The question is at which biaxial strain in the (11-20) plane the density of MgZn4CdS6 (R3m) comes to 4.12 g/cm³, within 0.01 g/cm³. It is settled by LDA calculations run in VASP. The settings open to us are limited to -1, -0.5, 0, +0.5 and +1 %.

At 0 % the result is 4.08 g/cm³. Next run: −1 %, chosen because the value is too low and stretching a crystal usually lowers its density. It gives 4.12 g/cm³. Close enough to 4.12 g/cm³, and the search stops here.